For Mg2AsTe2 (P6_3/mmc), we looked for the pressure at which the volume per atom was 23.839 Å³, give or take 0.100 Å³. We ran PBEsol in VASP at one setting after another. We could only run calculations at 0, 1.5, 3 and 6 GPa, so we limited the search to these settings.

At 3 GPa, the first calculation gave 23.234 Å³. We were too low at this stage. Since pressure lowers the volume per atom, we moved to 1.5 GPa, on the side that should correct this. That run gave 23.829 Å³. That result fell within the tolerance of the target, and we ended the search after two runs.